Mean nearest-neighbour distance of Al2GaN3 (Imm2) as a function of thickness of a film with (010) faces

The target is a mean nearest-neighbour distance of 1.834 Å for Al2GaN3 (Imm2), within 0.002 Å. I varied the thickness of a film with (010) faces and calculated each setting with PBEsol in VASP 6.6.1. I can only run it at 4.7, 9.4, 14.1 and 18.7 Å.

The first run, at 18.7 Å, gives 1.879 Å. Since the first run already used a setting at the end of the range, there was nowhere to go but back. Its value had been too high. I moved to 9.4 Å. That run gives 1.858 Å. The last step helped, but not enough. 4.7 Å, further along, gives 1.834 Å. That is within the tolerance, so the search stops here.